This page tracks a search: what strain along [100] under uniaxial stress brings the transverse strain of Si4GeSn3 (Cm) to -0.203 %, to within 0.040 %? The calculations use r2SCAN in VASP 6.6.1. The workflow accepts only -2, -1, +1 and +2 % as settings, so the answer has to come from this list.

We start at +2 % and get -0.443 %. So far the result is too low. We know that a crystal that is stretched in one direction usually shrinks across it, so the next run uses +1 % and gives -0.221 %. That is close enough to the target of -0.203 %, and the search ends.